A search through crystals of space group P4/mmm that contain nitrogen for a specific shear modulus

We have 13 crystals of space group P4/mmm that contain nitrogen and want the one whose shear modulus is 56.2 GPa, give or take 4.0 GPa. Each candidate is calculated separately with SevenNet-l3i5 in SevenNet. Here are the formation energies of the candidates, taken from calculations done before:

```
candidate  formation energy (eV/atom)
HfNbCN                          −1.16
MnNi3N                          −0.05
HfCrN2                          −1.09
BaTaNO2                         −2.31
Cr6CoRuN2                       −0.21
Mn2CrGaN                        −0.36
TiMoCN                          −0.71
ZrCrN2                          −0.96
Cd3BN3                           0.17
Zr3HfN4                         −1.74
Hf3Ti5N8                        −1.75
TiCrN2                          −1.09
TaNbN2                          −0.89
```

Looking at earlier results for crystals of space group P4/mmm that contain nitrogen, the ones with a higher formation energy mostly show a lower shear modulus, so the formation energy serves as a guide in the choice.

I started with HfNbCN, which gives 135.9 GPa. To bring the value down, the next candidate needs a higher formation energy. That is Cd3BN3, with 0.17 eV/atom, which gives 24.6 GPa. Drawing a straight line through the last two points, the target sits near a formation energy of −0.21 eV/atom. The closest remaining crystal is Cr6CoRuN2, at −0.21 eV/atom, which gives 57.9 GPa. So this crystal is the one, found after three runs.